Finding the share of Be replaced by Zn that gives BeF2 (P6_222) a chosen volume per atom

In this example we want to find the share of Be replaced by Zn at which the volume per atom of BeF2 (P6_222) comes to 12.669 Å³, within 0.500 Å³. We answer this with calculations using PBEsol in Quantum ESPRESSO. Only 0, 33.3, 66.7 and 100 % are available as settings for the runs, and any answer must be chosen from among them.

A first run at 100 % gives us 22.346 Å³. Since the first run sat at the edge of the available settings and its value was too high, all remaining candidates lie on one side. Of these, 66.7 % comes next, and it gives 18.512 Å³. The last step went in the right direction but not far enough, so we continue further to 0 %. This gives 12.326 Å³. The result lies within the tolerance, which means the search is finished. Reaching 12.669 Å³ took three runs. Between the runs, the value would pass through exactly 12.669 Å³ at about 3.7 %, according to interpolation.